Our aim was to tune the pressure until the mean nearest-neighbour distance of TiSiSn2O8 (P3m1) came within 0.001 Å of 1.725 Å. All runs were done in LAMMPS with rigid-ion Morse. The runs were limited to 0, 1, 2, 3 and 4 GPa, so no other settings were available to us.

At 0 GPa, the result is 1.731 Å.
So far the value is too high. We know that pressure usually brings the atoms closer together, so the next step was 2 GPa, which gave 1.719 Å.
Following a straight line through the two latest points, the target should be at roughly 1.0 GPa. At 1 GPa, the closest setting available, we get 1.725 Å.
This meets the target of 1.725 Å within the tolerance, which ends the search.

Here are all of the runs from this section, listed in the order they were carried out.

| pressure (GPa) | mean nearest-neighbour distance (Å) |
|---|---|
| 0 | 1.731 |
| 2 | 1.719 |
| 1 | 1.725 |